At which share of Zr replaced by Zn does the volume per atom of ZrCu (CsCl type) reach 15.551 Å³, within 0.200 Å³? Calculations with PBEsol in VASP are used to answer this question. Calculations are available only at the following settings: 0, 33.3, 66.7 and 100 %.

A first calculation at 66.7 % yields 14.070 Å³.

This is too low, and a single run does not show which way to go, so a second run is made at 0 %. It gives 16.790 Å³.

Drawing a straight line through the last two points places the target near 30 %. The run is made at 33.3 %, the nearest possible setting, and returns 15.426 Å³.

The value is acceptably close to 15.551 Å³, and no further runs are required.